# BaSrZrTiO6 (F-43m) and the biaxial strain in the (001) plane needed for a target density

To find where the density of BaSrZrTiO6 (F-43m) comes to 5.792 g/cm³, within 0.008 g/cm³, we vary the biaxial strain in the (001) plane and calculate each setting with rigid-ion Morse in LAMMPS. We can compute the crystal only at -2.4, -1.6, -0.8 and 0 %.

The first run, at 0 %, gives 5.685 g/cm³.
So far the result is too low, and physics points the way: stretching a crystal usually lowers its density. The search therefore tries -0.8 % and obtains 5.737 g/cm³.
A straight line through the last two runs reaches the target at about -1.65 %. The nearest available setting is -1.6 %, and it gives 5.787 g/cm³.
With 5.787 g/cm³ at -1.6 %, the search reaches its goal of 5.792 g/cm³ after three runs.

Here are all the runs, in the order they were made.

| strain (%) | density (g/cm³) |
|---|---|
| 0 | 5.685 |
| -0.8 | 5.737 |
| -1.6 | 5.787 |